**HgS (P6_3mc): adjusting biaxial strain in the (0001) plane to reach a chosen mean nearest-neighbour distance**

The question here is which biaxial strain in the (0001) plane gives HgS (P6_3mc) a mean nearest-neighbour distance of 2.5889 Å, within 0.0010 Å. We calculate the mean nearest-neighbour distance with PET-MAD-S 1.6, using UPET. Only the settings 0, +0.75, +1.5 and +2.25 % are open to us for calculations.

The first run, at 0 %, gives 2.5691 Å. The current value is too low, and stretching a crystal usually moves its atoms apart. The next setting is therefore +1.5 %. It returns 2.5805 Å. The last two runs suggest, by a straight line, that the target lies at about +2.61 %. We therefore run at +2.25 %, the closest available choice, and get 2.5885 Å. The search stops here, with three runs in total, because this value matches 2.5889 Å closely enough.